For WSiGe (Cmcm), the thickness of a film with (001) faces is sought at which the surface energy comes to 1.865 J/m², with a tolerance of 0.005 J/m². Each run uses PBE as implemented in Quantum ESPRESSO 7.5. The available runs are restricted to the settings 4.6, 7, 9.3 and 11.6 Å.

Starting at 7 Å, the calculation returns 1.851 J/m².

This is below the target, and a single run does not show in which direction to move. A second run is therefore made at 4.6 Å. It gives 1.792 J/m².

Since the last step increased the distance to the target, the setting is changed to 11.6 Å, on the opposite side. The result is 1.892 J/m².

The target lies between the results at 7 Å and 11.6 Å, so the next run is at 9.3 Å, between the two. It gives 1.866 J/m².

This lies within the tolerance, and the search is complete after four runs.